The aim of this part of the work was to locate the biaxial strain in the (110) plane for which the volume per atom of Al2Ga3InP6 (P-4m2) equals 20.434 Å³ within a tolerance of 0.030 Å³. The calculations were carried out with PBEsol in ABINIT. Since runs are possible only at -3, -2, -1 and 0 %, the answer is restricted to these values.

An initial calculation at -1 % yields 20.880 Å³.

It is known that stretching a crystal usually gives it more volume. As the current result was too high, this pointed to -2 % as the next setting, and the run there gave 20.655 Å³.

The straight line defined by the last two results crosses the target at approximately -3.0 %, so the next run was made at -3 %, the nearest available setting. It yields 20.424 Å³.

This is close enough to the target of 20.434 Å³ to fall within the tolerance, which ended the search.